The question was at which biaxial strain in the (0001) plane the effective hole mass of Rh2O3 (R-3c) comes to 1.98 mₑ, within 0.02 mₑ. We answered it with PBEsol calculations in Quantum ESPRESSO. Before these calculations, the structures were relaxed with PBE, which is a different method. The calculations are limited to -0.8, 0, +0.8 and +1.6 %.

The first run, at 0 %, gave 2.10 mₑ. The value was too high, but one run cannot show the direction. We therefore ran a second calculation at −0.8 % and obtained 2.34 mₑ. The direction of the last step was wrong. A run on the other side, at +1.6 %, gave 1.92 mₑ. With the target between the results at 0 % and +1.6 %, the next run was placed at +0.8 %. It yielded 1.98 mₑ. The target of 1.98 mₑ was met at +0.8 %, with 1.98 mₑ, after four runs.